## Tuning the minimum direct gap of Si3Ge3N8 (Imm2) by biaxial strain in the (001) plane

Runs with HSE06@PBE in GPAW 26.7.0 search for the biaxial strain in the (001) plane that brings the minimum direct gap of Si3Ge3N8 (Imm2) to 3.139 eV, within 0.020 eV. Structures come from an earlier relaxation with LDA. At -1.5, 0, +1.5 and +3 % a run is possible, and at no other setting.

The first run, at 0 %, gives 3.519 eV.

Above target. A second run at +1.5 % is needed to see the direction, and it gives 3.468 eV.

The last step went the right way but not far enough. Next comes +3 %, further on. It gives 3.152 eV.

Here the search ends, since the result is within the tolerance.

The table gives every run, in order of execution.

```
strain (%)  minimum direct gap (eV)
0                             3.519
1.5                           3.468
3                             3.152
```